We seek the biaxial strain in the (001) plane for which the mean nearest-neighbour distance of AlGa7As5P3 (Pm) equals 2.4078 Å within 0.0020 Å. The calculations are done with PET-OMAD-S using UPET. Only the settings -2, -1, 0, +1 and +2 % were available for the runs.

We begin at -2 %. The result is 2.3670 Å. The value obtained so far is too low. Since stretching a crystal usually moves its atoms apart, the search moves to -1 %. This run gives 2.3800 Å. A straight line through the last two runs reaches the target at about +1.1 %. The nearest available setting is +1 %. It gives 2.4010 Å. A linear estimate from the last two points puts the target near +1.6 %. We run at +2 %, the closest setting available. The result is 2.4085 Å. This value meets the target of 2.4078 Å within the tolerance. The search is complete.